At which pressure does the volume per atom of LiGaCo2O4 (C2/m) come to 8.78 Å³, within 0.07 Å³? I used PBEsol calculations in the unnamed code to find out. Only the settings 0, 4, 8 and 16 GPa are open to calculation here.

My first run was at 0 GPa, and the result is 9.41 Å³. So far the value is too high. Since pressure lowers the volume per atom, I moved to 8 GPa, which gives 8.79 Å³. I accepted this value, since it lies within the tolerance, and made no further runs.